## The biaxial strain in the (001) plane required for a given net spin moment per atom of BaNi3O4 (Cmmm)

The net spin moment per atom of BaNi3O4 (Cmmm) depends on the biaxial strain in the (001) plane. The setting at which it reaches 0.16 μB, within 0.01 μB, is located here by calculations with LDA in VASP 6.6.1. Before these calculations, the structures were relaxed with a different method, r2SCAN. Only the settings -4.5, -3, -1.5 and 0 % are accessible to calculation.

At −4.5 %, the starting point, the result is 0.07 μB.

A value that is too low at the extreme setting used first confines the search to one side. Accordingly, the next run is made at −3 % and gives 0.16 μB.

The result is thus close enough to the target, and the search is complete after two runs.